Among 12 crystals of space group Pm, which one has an effective hole mass of 1.20 mₑ, within 0.04 mₑ? We calculate the effective hole mass one candidate at a time with PBE in GPAW. Each candidate's minimum direct gap is already known from earlier calculations, and the table below lists them:

```
candidate   minimum direct gap (eV)
MgZn2CdSe4                     1.10
ZnAl6SnN8                      2.24
MgCd3SeS3                      1.24
Ga4Te2SeS                      1.19
Al3SbAs2                       0.91
Si5SnC6                        1.19
ZrSi5N8                        2.68
ZnCdTeSe                       0.57
KNaH2Se2                       2.28
In4Te2SeS                      1.11
Al4Te2SeS                      1.55
Mg3Zn4CdO8                     1.28
```

Among earlier results for crystals of space group Pm, those with a larger minimum direct gap mostly have a larger effective hole mass, so that is what guides the choice here.

The first candidate is ZnCdTeSe, with an effective hole mass of 0.18 mₑ. Since that is too low, KNaH2Se2, with a larger minimum direct gap of 2.28 eV, is next. Result: 0.78 mₑ. We're below the target, so we pick ZrSi5N8, whose minimum direct gap of 2.68 eV is larger. That gives 1.22 mₑ. That matches the target of 1.20 mₑ, so this is the crystal the search was after.